At which biaxial strain in the (111) plane does the density of NaI (rock salt) come to 3.62 g/cm³, give or take 0.01 g/cm³? We answer this with AM05 runs in VASP. The available settings are limited to -1, -0.5, 0, +0.5 and +1 %, and the answer must be sought among these.

First run at 0 %: 3.64 g/cm³. With the value too high and knowing that stretching a crystal usually lowers its density, we step over to +0.5 %. That run gives 3.62 g/cm³. That matches 3.62 g/cm³ within the tolerance. Search finished.